**Target effective electron mass of Mg4Pb4SeS7 (Cm) and the corresponding biaxial strain in the (100) plane**

For Mg4Pb4SeS7 (Cm), the biaxial strain in the (100) plane that brings the effective electron mass to 0.578 mₑ within 0.009 mₑ was sought through calculations with PBEsol in VASP. No settings other than -1, -0.5, 0, +0.5 and +1 % can be used in the calculations.

The calculation at 0 %, the first of the series, gave 0.620 mₑ. The result exceeds the target. Since one run cannot indicate the direction, a further run was made at -1 %, which yielded 0.723 mₑ. According to a straight line through the two latest results, the target lies at about +0.41 %. At +0.5 %, the nearest possible setting, 0.576 mₑ was obtained. As this falls within the tolerance, no further settings were examined.

In the following table, each run is listed in the order of its execution.

```
strain (%)	electron mass (mₑ)
0	0.620
-1	0.723
0.5	0.576
```